Out of 11 films that contain antimony, which one has an electron affinity of 3.567 eV, to within 0.080 eV? I calculated the candidates one by one with PBEsol in GPAW 26.7.0. All structures used here come from an earlier relaxation with LDA. The band gap values below come from earlier calculations, one for each candidate.

```
candidate	crystal structure	film	band gap (eV)
GaSb(110)	zinc blende	17.1 Å	0.476
Sb4Te3S3(010)	C2/m	8.2 Å	0.757
GaInSbAs(11-20)	P3m1	8.5 Å	1.015
Li3Zn2SbO6(010)	C2/m	13.4 Å	2.498
BiSb(11-20)	R3m	6.6 Å	0.224
Ga2SbP(11-20)	R3m	8.1 Å	0.869
Na2YSbF8(11-20)	–	8 Å, Sb at the surface	4.737
InSb(110)	–	11 Å, Sb at the surface	0.543
LiZnSb(11-20)	P6_3mc	6.5 Å	0.277
Ge2Sb2Se5(010)	Cm	11.2 Å	0.470
SrLiSb(010)	Pnma	7.1 Å	1.159
```

Earlier results for films that contain antimony suggest that a larger band gap usually goes with a smaller electron affinity, and we use that to guide the choice.

Starting with InSb(110), the calculated electron affinity is 3.997 eV.

That is too high, so the next candidate should have a larger band gap: SrLiSb(010), with 1.159 eV. It gives 2.137 eV.

The linear estimate from the last two results is a band gap of roughly 0.685 eV. Sb4Te3S3(010), with 0.757 eV, is the closest of those left, and its result is 3.937 eV.

From a straight line through the two most recent results, the target should sit at a band gap of about 0.840 eV. The best match left is Ga2SbP(11-20) at 0.869 eV, giving 3.933 eV.

Since the result is too high, I moved to a crystal with a larger band gap, namely GaInSbAs(11-20) (1.015 eV), which gives 3.878 eV.

After five runs, the search ends without a match. Going by the results so far and the rule that guided the search, the crystal we want should have a band gap between 1.015 eV and 1.159 eV, but none of the candidates left untried falls in that range. The closest result was that of GaInSbAs(11-20), at 3.878 eV.